**Finding the biaxial strain in the (110) plane that gives Re2MoO9 (P4/mmm) a wanted density**

Question: what biaxial strain in the (110) plane gives Re2MoO9 (P4/mmm) a density of 5.83 g/cm³, within 0.02 g/cm³? Runs at several settings with PET-OMat-S in UPET 0.3.1 answer it. The available settings are 0, +1.5, +3 and +4.5 %. Runs at other values are not possible.

A first calculation at 0 % gives 6.18 g/cm³. Current value: too high. Because stretching a crystal usually lowers its density, the search moves toward +3 %. Result: 5.96 g/cm³. From the last two results, a straight line meets the target at roughly +4.8 %. The run at +4.5 %, the closest available, gives 5.84 g/cm³. The result falls within the tolerance. No further runs are needed.

Below is the full list of runs, in the same order as they were made.

| strain (%) | density (g/cm³) |
|---|---|
| 0 | 6.18 |
| 3 | 5.96 |
| 4.5 | 5.84 |